This brief looks among 11 crystals that contain tellurium for one with a density of states near the Fermi level of 0.192 states/eV per atom, with a tolerance of 0.008 states/eV per atom. Runs use PBE+rVV10L in VASP 6.6.1, one candidate at a time. Before these calculations, all structures were relaxed with PBE. For guidance, here is the mean atomic mass of each candidate, known beforehand.

| candidate | structure | mean atomic mass (u) |
|---|---|---|
| Cu2As2TeSe2S3 | Cm | 65.87 |
| Au6TeC | P-6m2 | 165.18 |
| Ag6TeC | P-6m2 | 98.35 |
| Cu6TeC | P-6m2 | 65.11 |
| Zn2SnTe3 | I4/mmm | 105.38 |
| In2TeN | R-3m | 92.81 |
| Ag2As2TeSe2S3 | Cm | 74.73 |
| Li6TeC | P-6m2 | 22.66 |
| Au2As2TeSe2S3 | Cm | 92.55 |
| Cd2SnTe3 | I4/mmm | 121.05 |
| Ga2GeTe4 | I-4m2 | 103.21 |

Among crystals that contain tellurium, a higher mean atomic mass has mostly gone with a higher density of states near the Fermi level in earlier results. This guides which candidate I try next.

First, Ag2As2TeSe2S3: 0.306 states/eV per atom. The result is above the target. Next is Li6TeC, whose mean atomic mass is lower at 22.66 u. It gives 0.106 states/eV per atom. Since the value falls short, I move to a higher mean atomic mass and choose Cu6TeC (65.11 u). The result is 0.193 states/eV per atom. That puts it within the tolerance of the target, so this is the crystal sought, found after three runs.